The question here is at which biaxial strain in the (100) plane the in-plane stress of Ta3WC2N2 (Cm) reaches 9.74 GPa, within 2.00 GPa. We answer it with PBE calculations in VASP. Only the following settings are available for runs: -2.4, -1.2, +1.2 and +2.4 %.

To begin, we calculate at -1.2 %. The result is -9.73 GPa.

The result so far is too low. Since more stretching needs more tensile stress, the next run moves to +2.4 %, which gives 16.68 GPa.

Drawing a straight line through the last two points puts the target near +1.5 %. We run at +1.2 %, the closest setting we can use, and get 8.79 GPa.

This meets the target within the tolerance. The search took three runs in total.

Every run so far appears in the table below, in the order in which it was made.

```
strain (%)	in-plane stress (GPa)
-1.2	-9.73
2.4	16.68
1.2	8.79
```